Finding a crystal with a chosen work function among films with (100) faces

Out of 11 films with (100) faces, I looked for one with a work function of 4.625 eV, within 0.060 eV. Each candidate was calculated in turn using PBE in Quantum ESPRESSO 7.5.

The following table shows the mean nearest-neighbour distance of each candidate, which was obtained in earlier calculations.

| candidate | crystal structure | film | mean nearest-neighbour distance (Å) |
|---|---|---|---|
| Zr4CoAu(100) | I422 | 6.7 Å | 2.605 |
| TiGa3(100) | I4/mmm | 3.8 Å | 2.630 |
| Pt2SiGe(100) | Pmn2_1 | 7.3 Å | 2.418 |
| GaNi2Bi(100) | Pmn2_1 | 8.1 Å | 2.489 |
| InAg3(100) | I4/mmm | 8.4 Å | 2.928 |
| LaPd2As2(100) | I4/mmm | 4.3 Å | 2.592 |
| Fe2CoNi(100) | I-4m2 | 7.0 Å | 2.443 |
| AlGa2As2N(100) | I-4m2 | 5.7 Å | 2.214 |
| Hf2CN(100) | C2/m | 14.6 Å | 2.231 |
| Al4CuRu(100) | I422 | 9.0 Å | 2.522 |
| LiGaNi2P2(100) | – | 8 Å, Ga at the surface | 2.361 |

Previous results indicate that, for films with (100) faces, those with a larger mean nearest-neighbour distance tend to have a smaller work function. I used this to select the candidates. For the first candidate, Al4CuRu(100), the work function is 4.294 eV. The value is below the target, so the next candidate has a smaller mean nearest-neighbour distance. This is Pt2SiGe(100) (2.418 Å), which gives 4.737 eV. Based on a straight line through the last two results, the mean nearest-neighbour distance needed is about 2.444 Å. The closest remaining candidate is Fe2CoNi(100) (2.443 Å), giving 4.402 eV. The closest result obtained was 4.737 eV, for Pt2SiGe(100). According to the trend in the results and the guiding rule, a mean nearest-neighbour distance between 2.418 Å and 2.443 Å would be needed, but no candidate left to try had a value in that range, and so the search was brought to an end at this point.